A search of crystals that contain arsenic by band gap

Among 8 crystals that contain arsenic, I searched for one with a band gap of 1.457 eV, within 0.060 eV. The calculations used LDA in PySCF, one candidate per run. The geometries come from an earlier relaxation with PBEsol. That is not the method behind the values here.

The mean atomic mass is already known for each candidate. Here it is:

```
candidate      structure  mean atomic mass (u)
AlIn3As2P2            Pm                    73
Al4As3P             Pmm2                    45
In3As2P           C222_1                    88
AlBSbAs             P3m1                    59
Cd2AsBr             P3m1                    95
LiMgAs      half-Heusler                    35
Ca5As3H         P6_3/mcm                    47
AlIn3AsP3           P3m1                    67
```

The choice was guided by earlier results for crystals that contain arsenic. In those, a higher mean atomic mass mostly came with a smaller band gap.

1. Cd2AsBr came first. Its band gap is 0.000 eV.
2. Too low, so I picked Ca5As3H, whose mean atomic mass is lower at 47 u. Its result is 0.276 eV.
3. This falls short. LiMgAs has a lower mean atomic mass, 35 u, so I tried it next. It gives 1.635 eV.
4. The result is above the target. I moved to a crystal with a higher mean atomic mass, Al4As3P with 45 u. It comes out at 1.271 eV.

I stopped the search after four runs without a match. We were aiming for 1.457 eV. The results and the search rule put the wanted mean atomic mass between 35 u and 45 u. No candidate left untried has a mean atomic mass in that window. The closest was LiMgAs, with 1.635 eV.